Which of 14 crystals that contain gallium has a band gap of 5.12 eV, to within 0.20 eV? To answer this, candidates are calculated one after another with HSE06@PBE, using GPAW. The structures used here were relaxed beforehand with PBEsol. Each candidate's mean atomic mass, known beforehand, is given in the following table.

| candidate | structure | mean atomic mass (u) |
|---|---|---|
| Al2GaP3 | Cc | 36.1 |
| CaGaSiH | P3m1 | 34.7 |
| NbGaO4 | C2/m | 37.8 |
| Al2Ga3InAs4P2 | Pm | 61.6 |
| AlGaSbAs | Pm | 73.3 |
| Ga3P2N | I-4m2 | 47.5 |
| AlGa2B3N6 | P31m | 23.6 |
| Ga5In3N8 | Pm | 50.3 |
| Al3GaIn4P8 | P3m1 | 53.6 |
| Sr2GaSbO6 | P4/mbm | 46.3 |
| Ga3InP4 | I-42m | 56.0 |
| Al2Ga3InN6 | R3 | 38.5 |
| Al3Ga2AsP4 | Cm | 41.9 |
| LaYGa2O6 | P4/mmm | 46.3 |

Among crystals that contain gallium, earlier results indicate that a higher mean atomic mass mostly goes with a smaller band gap. The selection of candidates is guided accordingly.

The first candidate is Al3GaIn4P8, whose band gap comes out as 2.07 eV. Since the value falls short of the target, the next candidate was chosen with a lower mean atomic mass. This is CaGaSiH, at 34.7 u, and the result was 0.66 eV. The result for CaGaSiH did not follow the rule of thumb and moved away from the target. The mean atomic mass is therefore not the sole determinant, and the search continues. As the value is too low, the search moved to a lower mean atomic mass, taking AlGa2B3N6 (23.6 u). The outcome was 5.14 eV. This crystal meets the requirement, and the search is accordingly closed.